Calculations with MACE-MPA-0 (MACE) were run on one candidate after the other to find which of 12 crystals of space group Imma that contain oxygen has a longitudinal speed of sound of 7.03 km/s, with a tolerance of 0.10 km/s. Each candidate's volume per atom has been obtained in earlier calculations. The values are summarised in the following table.

| candidate | volume per atom (Å³) |
|---|---|
| BaLiCuO2 | 16.4 |
| ScInCdO4 | 13.9 |
| ZnCdSb2O7 | 12.5 |
| LiPTeO6 | 11.9 |
| AlInO3 | 10.3 |
| MgSi2O4 | 10.9 |
| Cd2SnO4 | 14.6 |
| MgTiPtO4 | 12.1 |
| LiTaTeO6 | 15.4 |
| SnSO | 19.1 |
| CaCeZr2O7 | 13.9 |
| InCuSnO4 | 13.3 |

Since, for crystals of space group Imma that contain oxygen, a larger volume per atom has mostly been found together with a lower longitudinal speed of sound, this trend served as a guide for the choice.

1. For Cd2SnO4, the first candidate, the result is 5.05 km/s.
2. Below target. Next is MgSi2O4, chosen for its smaller volume per atom (10.9 Å³), with the result 6.98 km/s.

The search thus ends with this crystal, which meets the target within the tolerance.